Finding the pressure that gives Au8S (F-43m) a chosen volume per atom

Our target is a volume per atom of 18.810 Å³ for Au8S (F-43m), within 0.050 Å³. We vary the pressure and calculate each setting with r2SCAN in VASP 6.6.1. Runs are available at 0, 2, 4 and 6 GPa and at no other setting, so the answer must be one of these.

A first calculation at 0 GPa gives 19.805 Å³.

The value so far is too high. Since pressure lowers the volume per atom, we move to 2 GPa, which gives 19.432 Å³.

A straight line through the last two runs reaches the target at about 5.3 GPa. The nearest available setting is 6 GPa, which gives 18.828 Å³.

That value lies close enough to the target, 18.810 Å³, and we stop after three runs.